At what biaxial strain in the (001) plane does the band gap of BiSCl (Pnma) reach 2.14 eV, within 0.01 eV? Calculations with r2SCAN in VASP answer this. All crystal structures had been relaxed with r2SCAN+D3(BJ) before these calculations. Only -1, -0.5, 0, +0.5 and +1 % are open to calculation.

The first setting tried is 0 %. It yields 2.16 eV.

That is too high. One run does not show which way to go, so we try -1 %. This gives 2.20 eV.

The linear estimate from the last two runs is about +0.50 %. We take +0.5 %, the nearest available, and obtain 2.14 eV.

This is within the tolerance. The search ends.